## Searching crystals that contain sulfur for a target band gap

The task is to find, among 11 crystals that contain sulfur, a crystal whose band gap lies within 0.05 eV of 0.43 eV. Candidates are calculated one after the other with PBE+D3 in CP2K 2026.2. Earlier calculations provide the formation energy for every candidate, as listed in the table.

| candidate | structure | formation energy (eV/atom) |
|---|---|---|
| GaS | P-6m2 | −0.7857 |
| AsHS3 | R-3 | 0.2062 |
| Zn5HgS6 | P3m1 | −0.7857 |
| Cd4SeS3 | Amm2 | −0.6895 |
| Zn3Cd5SeS7 | R3m | −0.7778 |
| Cd4Hg2Se5S | P3m1 | −0.4704 |
| Bi4TeSe3S2 | Cm | −0.3504 |
| Zn5SnS6 | P3m1 | −0.7826 |
| Sb4S3O3 | C2 | −0.6155 |
| Bi2Sb2TeSe2S3 | Pm | −0.2689 |
| NaLaS2 | I4_1/amd | −2.0164 |

Since earlier results for crystals that contain sulfur show that those with a higher formation energy mostly have a smaller band gap, the formation energy of each candidate offered a guide to where its band gap would lie.

Starting with Sb4S3O3, the calculation gives 1.34 eV. With the value too high, a candidate with a higher formation energy follows. AsHS3, whose formation energy is 0.2062 eV/atom, gives 0.00 eV. According to a straight line through the last two results, a formation energy of about −0.0575 eV/atom should meet the target. The closest of the remaining crystals is Bi2Sb2TeSe2S3, with −0.2689 eV/atom, which gives 0.46 eV. The crystal therefore meets the condition, and no further candidates need to be checked.